This study addressed the biaxial strain in the (001) plane required for an in-plane stress of -5.44 GPa in W5Si6Ge4 (Cm), within 1.00 GPa. The in-plane stress was calculated with MACE-MPA-0 using MACE. Only the settings -2, -1, +1 and +2 % were available for the calculations.

The search began at +2 %, which gave 9.39 GPa. The next step followed from the fact that more stretching needs more tensile stress. Given that the value so far was too high, -1 % was evaluated and produced -5.36 GPa. This value fell within the tolerance, so the search was concluded after two runs.